**Finding a crystal with a given band gap among crystals that contain cadmium**

We have 11 crystals that contain cadmium. We want one with a band gap of 2.0 eV, give or take 0.1 eV. Each candidate is calculated separately with LDA in GPAW 26.7.0. All structures had been relaxed in advance. That relaxation used PBEsol, a different method. Each candidate has a known mean atomic mass. The following table lists them.

```
candidate	structure	mean atomic mass (u)
Cd2PbS3	I-4m2	88
MgCdSe2	P3m1	74
CdSeO4	Pmn2_1	43
Mg6Cd2Se3S5	P3m1	48
CdSO4	Pmn2_1	35
CdO	rock salt	64
Na6CdI8	Fm-3m	84
CdHg3Te3Se	R3m	147
ZnCd3HgTe5	P1	124
CdTeO4	Pmn2_1	51
ZnBeCd2Se4	Pmm2	77
```

We can use earlier results for crystals that contain cadmium. In these, a higher mean atomic mass usually comes with a smaller band gap. So the mean atomic mass helps us choose.

1. Let us begin with Cd2PbS3. Its band gap is 1.1 eV.
2. The target is higher than this. We move to a crystal with a lower mean atomic mass. That is CdTeO4, at 51 u. The result is 1.0 eV.
3. This step did not help. The result for CdTeO4 went the wrong way. The mean atomic mass is only a rough guide. So we keep searching. With the value too low, the next choice is CdSO4, which has a lower mean atomic mass of 35 u and gives 3.1 eV.
4. A linear estimate from the last two results places the target near a mean atomic mass of 43 u. The closest remaining candidate is CdSeO4, at 43 u, giving 2.0 eV.

The target is reached with CdSeO4. Its calculated value is 2.0 eV. We used four runs in total.